Which biaxial strain in the (001) plane puts the density of CoNi2PdGe4 (Pm) at 8.795 g/cm³, allowing 0.010 g/cm³ either way? Runs with PBEsol in VASP 6.6.1 provide the answer. The calculations could be run only at -3.6, -2.4, -1.2 and 0 %.

A first run at 0 % returns 8.701 g/cm³. A known effect guides the next step: stretching a crystal usually lowers its density. The value so far is too low. So the search moves to -1.2 %. That run gives 8.789 g/cm³. The value falls within the tolerance. With two runs, the search is complete.